The question is at which strain along [0001] under uniaxial stress the transverse strain of AlGaIn2N4 (P3m1) reaches 0.67 %, within 0.06 %. Calculations with PBEsol in VASP 6.6.1 answer it. We can run calculations at the following settings only: -2.4, -1.2, +1.2 and +2.4 %.

We begin with a run at +2.4 %. This gives -0.58 %. The current value is too low. From physics, a crystal that is stretched in one direction usually shrinks across it. The search therefore moves to +1.2 %. This run gives -0.30 %. By a linear estimate, the target lies at about -3.0 %. We take the nearest available setting, -2.4 %. The result is 0.69 %. This is within the tolerance of the target. The search stops here.